Calculations with PBEsol in GPAW are used to answer one question: at which thickness of a hydrogen-capped film with (10-10) faces does SiC (wurtzite) reach an electron affinity of 1.488 eV, within 0.040 eV? The atomic positions and cell shapes had already been relaxed with r2SCAN. The present calculations start from those structures. The choice is restricted. Runs are possible at 5.3, 8, 10.7 and 13.3 Å, and not at values in between.

Our first run is at 10.7 Å. It yields 2.077 eV. The result is too high, but one point alone does not show the direction. A second run at 8 Å gives 1.853 eV. We moved in the right direction, but not far enough. So we continue to 5.3 Å, which gives 1.462 eV. This meets the target of 1.488 eV within the tolerance. The search took three runs.

Here are all the runs from this text, set out in order. The first row is the first run made.

| thickness (Å) | electron affinity (eV) |
|---|---|
| 10.7 | 2.077 |
| 8 | 1.853 |
| 5.3 | 1.462 |